Biaxial strain in the (0001) plane as a handle on the mean nearest-neighbour distance of ZnSiAsP (R3m)

So, for ZnSiAsP (R3m), we're looking for the biaxial strain in the (0001) plane where the mean nearest-neighbour distance comes out at 2.333 Å, within 0.001 Å. Each run is a vdW-DF-cx calculation in SIESTA 5.4.2. Before guessing, remember that the setting can only be -3, -2, -1 and 0 %, because those are the runs we are able to do.

The first run, at 0 %, gives 2.342 Å. So far the result is too high. We know that stretching a crystal usually moves its atoms apart. That points us to -1 %, which comes out at 2.337 Å. A linear estimate from the last two runs points to about -1.8 %. Taking the nearest available setting, -2 %, we get 2.333 Å. Close enough to 2.333 Å, and the search ends after three runs.